### Finding the pressure that gives CaS (rock salt) a set band gap

At which pressure does CaS (rock salt) reach a band gap of 2.221 eV, within 0.008 eV? PBE+D3(BJ) calculations in CP2K 2026.2 answer this. Only the settings 0, 1, 2 and 4 GPa are available for runs.

At 2 GPa: 2.179 eV. Too low, but which way to go is not yet known. At 4 GPa: 2.103 eV.

Drawing a straight line through the last two results gives roughly 0.9 GPa. The closest setting, 1 GPa, yields 2.218 eV. This matches 2.221 eV within the tolerance. The search ends after three runs.